### Finding the biaxial strain in the (001) plane that gives Si13Ge3 (Cm) the wanted in-plane stress

Let's find which biaxial strain in the (001) plane brings the in-plane stress of Si13Ge3 (Cm) to 2.057 GPa, within 0.300 GPa. The calculations use PBE in GPAW. Runs exist for -1.6, -0.8, +0.8 and +1.6 %. Those are the only settings we can pick from.

Our first setting is -1.6 %, and it gives -2.945 GPa. The value so far is too low. We know that more stretching needs more tensile stress, so the next setting should lie on the side that corrects this. That points to -0.8 %, which gives -1.440 GPa. A straight line through the last two results hits the target at roughly +1.06 %. The nearest setting to that is +0.8 %, which gives 1.376 GPa. That step went the right way, but not far enough, so we go further, to +1.6 %. It gives 2.686 GPa. The search ends without a match. Settings +0.8 % and +1.6 % are neighbours, and the target of 2.057 GPa lies between their results, but neither result is within the tolerance. The closer of the two is +1.6 %, at 2.686 GPa. Drawing a straight line between the two results, the target would be reached at about +1.22 %.